### Selection of crystals of space group P3m1 by minimum direct gap

Among 10 crystals of space group P3m1, one is sought whose minimum direct gap lies within 0.200 eV of 1.071 eV. Candidates are calculated one after the other, using PBE in VASP. All calculations start from structures that had been relaxed with PBEsol.

The table below gives the known mean atomic mass of every candidate.

| candidate | mean atomic mass (u) |
|---|---|
| ScAl2InN4 | 33.7 |
| HgPb2S3 | 118.5 |
| TiSi3O8 | 21.7 |
| ZnS | 48.7 |
| Mg2HgS3 | 57.6 |
| CdSnTeS | 97.7 |
| CdHgS2 | 94.3 |
| HfSi3O8 | 32.6 |
| ZrSi3O8 | 25.3 |
| SnC | 65.4 |

The choice is guided by earlier results for crystals of space group P3m1. In these, a higher mean atomic mass mostly comes with a smaller minimum direct gap.

Starting with ZnS gives 2.265 eV. This is too high. A crystal with a higher mean atomic mass is next: SnC, with 65.4 u. It gives 0.893 eV. This crystal is the match. The search took two runs.